Which of 15 crystals that contain scandium has a volume per atom of 22.1 Å³, within 0.4 Å³? The volume per atom is calculated with PBE in VASP, one candidate at a time. The candidates and their known mean atomic mass are as follows:

| candidate | mean atomic mass (u) |
|---|---|
| ScIn7N8 (C2/m) | 60 |
| LuScIn2O6 (P-3m1) | 55 |
| LaScSi2O7 (C2) | 32 |
| Y3Sc3GaN7 (R3m) | 41 |
| Li2ScTiRh4 (R-3m) | 65 |
| Sc4Fe7Ge6 (Im-3m) | 59 |
| ScBiO3 (P3m1) | 60 |
| YSc4B2N7 (Cm) | 28 |
| LiScAl6 (Fm-3m) | 27 |
| ScBO3 (Pmmn) | 21 |
| ScTe (rock salt) | 86 |
| ScInN2 (R-3m) | 47 |
| ScAgSe2 (R-3m) | 78 |
| ScVSiGe (P2_1) | 49 |
| Sc2InBN4 (Cm) | 34 |

Earlier results for crystals that contain scandium show that those with a higher mean atomic mass mostly have a larger volume per atom. This guides the choice.

The first result, for LuScIn2O6, is 13.7 Å³. Too low. Moving to a higher mean atomic mass, the next candidate is ScTe (86 u), which yields 25.6 Å³. By a straight line through the last two points, the target lies at a mean atomic mass near 77 u. The closest candidate left, ScAgSe2 at 78 u, yields 22.3 Å³. This is the crystal that was looked for, and the search ends.